**Selecting from crystals with the fluorite structure a crystal of given density**

To identify, among 9 crystals with the fluorite structure, a crystal with a density of 5.7 g/cm³ to within 0.2 g/cm³, LDA calculations in ABINIT are carried out for one candidate after another.

For each candidate, the mean atomic mass is available beforehand, as shown below.

| candidate | mean atomic mass (u) |
|---|---|
| PbO2 | 79.7 |
| NiSi2 | 38.3 |
| LuH2 | 59.0 |
| PbF2 | 81.7 |
| CdF2 | 50.1 |
| SrCl2 | 52.8 |
| EuF2 | 63.3 |
| TbO2 | 63.6 |
| HfO2 | 70.2 |

The choice is guided by earlier results for crystals with the fluorite structure, in which the density is mostly higher where the mean atomic mass is higher.

1. For PbO2, the first crystal calculated, the density is 10.8 g/cm³.
2. As the result exceeds the target, the next candidate should have a lower mean atomic mass. CdF2, with 50.1 u, yields 6.7 g/cm³.
3. The two most recent results, taken as lying on a straight line, indicate a mean atomic mass of approximately 42.9 u. NiSi2, with 38.3 u, is closest to this and yields 5.0 g/cm³.

The results so far, read alongside the rule that has steered the search, suggest that the desired crystal should have a mean atomic mass between 38.3 u and 50.1 u. No untried candidate lies in this interval, so the search ends here after three runs, the closest result having been 5.0 g/cm³, for NiSi2.